Progress report: searching films with (11-20) faces for a given electron affinity

Among 14 films with (11-20) faces, I am looking for one with an electron affinity of 3.72 eV, within 0.03 eV. I calculate the electron affinity one candidate at a time with PBEsol in the unnamed code. The table below gives the band gap of each candidate, as known from earlier calculations.

```
candidate,crystal structure,film,band gap (eV)
GaInSbAs(11-20),P3m1,8.6 Å,1.1
ZnInAsTe(11-20),R3m,8.6 Å,1.1
Zn3Hg2SeS4(11-20),–,"8 Å, Se at the surface",1.5
Mg2TeS(11-20),P3m1,6.4 Å,2.6
Ga3AlAs4(11-20),R3m,10.0 Å,0.7
ZnCdO2(11-20),P3m1,10.1 Å,0.7
SnPb3O6(11-20),R-3,5.9 Å,1.1
GaInAs2(11-20),R3m,8.3 Å,1.0
Cd3SeS2(11-20),P-3m1,3.9 Å,1.0
Lu2Tl5Bi3Te10(11-20),–,"11 Å, Lu at the surface",0.4
Zn4Se3S(11-20),R3m,7.9 Å,2.0
GaInBiAs(11-20),R3m,11.0 Å,0.3
In4CdSb4S(11-20),R3m,6.8 Å,0.4
Al4PN3(11-20),P3m1,4.9 Å,1.4
```

I used a trend from earlier results for films with (11-20) faces. Those with a larger band gap mostly have a smaller electron affinity.

1. I started with GaInAs2(11-20). Its electron affinity comes out as 3.94 eV.
2. The value is above the target. I therefore chose Al4PN3(11-20), with its larger band gap of 1.4 eV, and got 3.72 eV.

With this result, I have found the crystal I was looking for, after two runs.